For Co3NiSi8 (C2/m), I'm looking for the strain along [010] under uniaxial stress that gives a transverse strain of -0.300 % ± 0.030 %, using PET-OMAD-S in UPET. For this check, the available settings are -1, -0.5, +0.5 and +1 %, so the answer has to come from one of those.

The first calculation, at +0.5 %, gives -0.141 %. The value so far is too high. Since a crystal that is stretched in one direction usually shrinks across it, the next run goes to +1 %, which gives -0.285 %. That meets the target of -0.300 % within the tolerance. The search is finished.